In this exercise, the biaxial strain in the (100) plane is varied until the mean nearest-neighbour distance of Cu2ZnSnSe4 (I-42m) equals 2.4185 Å within 0.0008 Å. The values are calculated with PET-OMat-S+D3(BJ) using UPET 0.3.1. The admissible settings for a run are -1.5, -0.75, 0, +0.75 and +1.5 %. No other values can be treated.

The calculation at -0.75 %, our starting point, gives 2.4225 Å.

Because stretching a crystal usually moves its atoms apart, a result that is too high tells us on which side of the current setting to look. The next run uses -1.5 % and yields 2.4183 Å.

The result is within the tolerance, so the target of 2.4185 Å is met and no further runs are needed.